## Biaxial strain in the (001) plane as a control parameter for the minimum direct gap of NaCl (rock salt)

The question addressed here is at which biaxial strain in the (001) plane the minimum direct gap of NaCl (rock salt) reaches 4.969 eV, within 0.010 eV. It is answered by PBEsol calculations in GPAW 26.7.0. Within the present scheme, calculations are possible exclusively at -2.4, -1.2, 0, +1.2 and +2.4 %.

At 0 %, the first calculation yields 5.046 eV.

The first result lies above the target, but the direction in which to proceed cannot be inferred from one run. At +1.2 %, the value is 4.970 eV. Since this is within the tolerance, the search terminates here, having required two runs.